### Exercise: screening crystals that contain sulfur for a chosen band gap

I look among 15 crystals that contain sulfur for one with a band gap of 1.41 eV, within 0.10 eV. Each candidate is calculated separately with MS2 in GPAW. Before these calculations, I relaxed the crystal structures with a different method, r2SCAN. The mean atomic mass of each candidate is already known and listed below.

| candidate | structure | mean atomic mass (u) |
|---|---|---|
| Sn4TeSeS2 | C2/m | 93.19 |
| ZnS | wurtzite | 48.72 |
| TlBiS2 | R-3m | 119.37 |
| Ag3SBr | R3 | 87.11 |
| LiCSN | R3m | 16.25 |
| BaCu2S2 | I4/mmm | 65.71 |
| Al4Te3S | Pm-3m | 65.35 |
| AgCSN | R3m | 41.49 |
| Sn3PbS4 | Pm-3m | 86.45 |
| Ba2Li2CS | P-6m2 | 55.44 |
| Cd3TeS2 | Cmc2_1 | 88.16 |
| LiInS2 | I4_1/amd | 46.47 |
| PbSnS2 | P4/mmm | 97.51 |
| SnS | rock salt | 75.38 |
| Zn3TeS2 | I-4m2 | 64.64 |

Among crystals that contain sulfur, earlier results show that a higher mean atomic mass mostly comes with a smaller band gap. So I use the mean atomic mass to decide which candidate to try.

1. For Sn4TeSeS2, the first candidate, I get a band gap of 0.00 eV.
2. This is too low, so I take a crystal with a lower mean atomic mass next: BaCu2S2, whose mean atomic mass is 65.71 u. It gives 0.55 eV.
3. The last two results, joined by a straight line, point to a mean atomic mass of about 22.74 u. I pick LiCSN, the nearest remaining candidate with 16.25 u, which gives 4.87 eV.
4. From a linear estimate through the last two results, I expect the target near a mean atomic mass of 55.86 u. The closest remaining candidate is Ba2Li2CS, at 55.44 u. It yields 0.53 eV.
5. I draw a straight line through the last two points and read off a mean atomic mass of about 47.49 u. Among those left, LiInS2 (46.47 u) is nearest, and I get 1.38 eV.

This is the crystal I was after, which ends the search.